The question was which of 13 films with (010) faces had a minimum direct gap of 3.440 eV, within 0.200 eV. We calculated the minimum direct gap one candidate at a time, with r2SCAN in the unnamed plane-wave code.

We started from earlier results. The table gives the mean nearest-neighbour distance for each candidate.

```json
[
  {"candidate": "KClO3(010)", "crystal structure": "P2_1/m", "film": "16.8 Å", "mean nearest-neighbour distance (Å)": 1.7405},
  {"candidate": "In3Sb2As(010)", "crystal structure": "Imm2", "film": "20.7 Å", "mean nearest-neighbour distance (Å)": 2.7120},
  {"candidate": "TlAgSe(010)", "crystal structure": "Pnma", "film": "9.2 Å", "mean nearest-neighbour distance (Å)": 2.7525},
  {"candidate": "Mg2ZnCdO4(010)", "crystal structure": "Amm2", "film": "12.0 Å", "mean nearest-neighbour distance (Å)": 1.9592},
  {"candidate": "SrSnS2(010)", "crystal structure": "P2_1/c", "film": "17.5 Å", "mean nearest-neighbour distance (Å)": 2.6865},
  {"candidate": "AlGa3P2N2(010)", "crystal structure": "Cm", "film": "7.0 Å", "mean nearest-neighbour distance (Å)": 1.9897},
  {"candidate": "Ta2O5(010)", "crystal structure": "Pmmn", "film": "6.6 Å", "mean nearest-neighbour distance (Å)": 1.9189},
  {"candidate": "MgZn2O3(010)", "crystal structure": "Imm2", "film": "19.6 Å", "mean nearest-neighbour distance (Å)": 1.9431},
  {"candidate": "BaMgF4(010)", "crystal structure": "Cmc2_1", "film": "7.3 Å", "mean nearest-neighbour distance (Å)": 2.0779},
  {"candidate": "CdSb(010)", "crystal structure": "Pbca", "film": "8.4 Å", "mean nearest-neighbour distance (Å)": 2.7972},
  {"candidate": "Sc3AlN4(010)", "crystal structure": "C2/m", "film": "6.2 Å", "mean nearest-neighbour distance (Å)": 1.9757},
  {"candidate": "TiO2(010)", "crystal structure": "Pbca", "film": "13.9 Å", "mean nearest-neighbour distance (Å)": 1.8666},
  {"candidate": "SrN6(010)", "crystal structure": "Fddd", "film": "8.6 Å", "mean nearest-neighbour distance (Å)": 1.3774}
]
```

Earlier results for films with (010) faces showed a pattern. Those with a larger mean nearest-neighbour distance mostly had a smaller minimum direct gap. This guided the choice.

The first candidate was AlGa3P2N2(010). Its minimum direct gap came out as 2.024 eV. This was too low. We picked KClO3(010), with a smaller mean nearest-neighbour distance of 1.7405 Å. The result was 5.682 eV. A linear estimate placed the target at a mean nearest-neighbour distance of about 1.8932 Å. Among the remaining crystals, Ta2O5(010) was closest at 1.9189 Å. It came out at 3.479 eV. That was within the tolerance, so this crystal was the one sought. No more crystals were tried.